We looked for the strain along [0001] under uniaxial stress at which Cd2SeS (P3m1) has a band gap of 0.979 eV, to within 0.005 eV, using MS2 in GPAW. Before these calculations, all structures had already been relaxed with PBE. The possible settings were -1.5, -0.75, 0, +0.75 and +1.5 %, and runs were restricted to these.

Starting at -0.75 %, we obtained 1.030 eV. Too high. With only one point the direction was unclear, so we ran a second calculation at -1.5 %, which gave 1.053 eV. From a linear estimate through the last two runs, the target lay at about +0.91 %. We ran the nearest available setting, +0.75 %, and got 0.976 eV. This was within the tolerance, so the search ended after three runs.